Finding among crystals of space group C222_1 a crystal with a target mean nearest-neighbour distance

Out of 16 crystals of space group C222_1, the aim was to find one with a mean nearest-neighbour distance of 2.3927 Å, allowing 0.0500 Å. Candidates were calculated one after another with PET-OMat-S in UPET 0.3.1. The table below listed the candidates with their mean atomic mass, which was known before the search began.

```
candidate,mean atomic mass (u)
NaLiGa2Se4,60.66
SiGeO4,27.45
SnO2,50.24
AlIn2Sb3,103.65
Fe3CoB4,33.71
GePb3C2,119.71
SiO2,20.03
Ga2AgAsSeS,72.21
SnSiO4,35.13
AlGaBP3,33.41
K4ZnAs2,53.09
GeO2,34.88
CO2,14.67
Ti3MoN2,44.59
CsLaSi4,64.03
Si3GeC2,30.15
```

The choice was guided by earlier results for crystals of space group C222_1: among them, a higher mean atomic mass mostly came with a larger mean nearest-neighbour distance.

The first candidate was AlGaBP3, whose mean nearest-neighbour distance came out as 2.1356 Å. Since the value was below the target, the search moved to a higher mean atomic mass with SnO2, at 50.24 u, which gave 1.9531 Å. The rule of thumb failed for SnO2, whose result moved away from the target. Since mean atomic mass evidently did not settle the matter alone, we carried on. Since the value was below the target, the search moved to a higher mean atomic mass with Ga2AgAsSeS, at 72.21 u, which gave 2.4354 Å. This crystal fell within the tolerance, so the search was complete after three runs.